### Matching a wanted change in volume per atom within tellurium-doped crystals that contain nitrogen

The task is to pick out, from 12 tellurium-doped crystals that contain nitrogen, one with a change in volume per atom of 1.8 % within 0.1 %. The candidates are calculated singly with PBEsol in the unnamed plane-wave code.

From previous calculations we know the distance to the site's neighbours for every candidate. Here they are:

```
candidate   crystal structure                      defect  mean distance to neighbours (Å)
Ge3N4                  P6_3/m  Te-doped, cell of 28 atoms                           2.1042
Hf3N4                   I-43d  Te-doped, cell of 56 atoms                           2.3725
GaN                  wurtzite  Te-doped, cell of 36 atoms                           2.2460
Si3N4                    P31c  Te-doped, cell of 28 atoms                           2.0637
In8As5N3                I-4m2  Te-doped, cell of 32 atoms                           2.7737
AlN               zinc blende  Te-doped, cell of 54 atoms                           2.1902
In3AsPN                  P3m1  Te-doped, cell of 54 atoms                           2.7872
AgCSN                    Pnnm  Te-doped, cell of 32 atoms                           2.0315
Al4Ga2P3N3               P3m1  Te-doped, cell of 48 atoms                           2.5552
Al5GaAs3N3               P3m1  Te-doped, cell of 48 atoms                           2.5873
Th2BrN2Cl              P2_1/m  Te-doped, cell of 24 atoms                           3.5643
Ga2PN                    P3m1  Te-doped, cell of 36 atoms                           2.5426
```

We lean on earlier results for tellurium-doped crystals that contain nitrogen, in which a larger distance to the site's neighbours mostly goes together with a smaller change in volume per atom.

1. First up is Te-doped AlN, with a change in volume per atom of 2.4 %.
2. The value is too high, so we went for Te-doped GaN, which has a larger distance to the site's neighbours of 2.2460 Å. It gives 3.3 %.
3. For Te-doped GaN the result moved away from the target, which shows that the distance to the site's neighbours alone does not settle it. The search continues. To bring the value down to the target, we chose a crystal with a larger distance to the site's neighbours, namely Te-doped In8As5N3 at 2.7737 Å. The result is 1.7 %.

This is the one we were looking for, found after three runs.